**Determination of the pressure that yields a target lattice parameter a in LiLaCdP2 (Pmmm)**

The target is a lattice parameter a of 3.934 Å for LiLaCdP2 (Pmmm), within 0.008 Å. The corresponding pressure is located by a sequence of PBEsol calculations in VASP. The set of settings at which runs are possible is limited to 0, 2.5, 5 and 10 GPa.

The initial run is made at 0 GPa and yields 3.986 Å.

The current value is too high. It is known that pressure usually shortens the lattice parameters. The search therefore moves to 2.5 GPa, which yields 3.939 Å. With this result inside the tolerance, the search ends.